For ScAlGa2N4 (Pm), the question is which shear strain between [100] and [010] yields a minimum direct gap of 4.883 eV within 0.020 eV. Calculations with r2SCAN0, carried out in VASP 6.6.1, provide the answer. The crystal structures entering these calculations had been relaxed with r2SCAN in a prior step. Calculations are available only at the following settings: 0, +2.25, +4.5 and +6.75 %.

The search opens with a run at 0 %, which gives 5.017 eV. Starting from an end setting, the search obtained a value above the target, so only settings on the opposite side remain under consideration. Of these, +4.5 % is taken next and gives 4.917 eV. Fitting a straight line to the last two results gives an estimate of about +6.0 %. The nearest available choice is +6.75 %, where the calculation returns 4.836 eV. No available setting meets the target of 4.883 eV within the tolerance. The results for the neighbouring settings +4.5 % and +6.75 % bracket it, but both miss. Of the two, +4.5 % comes closest, giving 4.917 eV, and linear interpolation places the target at roughly +5.4 %.